Finding the strain along [001] under uniaxial stress at which Ca4ZnO5 (I4/mmm) reaches a target mean nearest-neighbour distance

The aim of this search is to find the strain along [001] under uniaxial stress at which the mean nearest-neighbour distance of Ca4ZnO5 (I4/mmm) reaches 2.21 Å, within 0.01 Å. Each setting is checked by a calculation with PBE in VASP 6.6.1. No runs can be made between the listed settings, which are -3, -1.5, 0, +1.5 and +3 %.

The initial run is made at -1.5 % and returns 2.25 Å. It is known that stretching a crystal usually moves its atoms apart. With the value so far too high, the workflow continues on the side this indicates and calculates -3 %, which yields 2.22 Å. This result lies within the tolerance around the target of 2.21 Å, so the search stops here after two runs.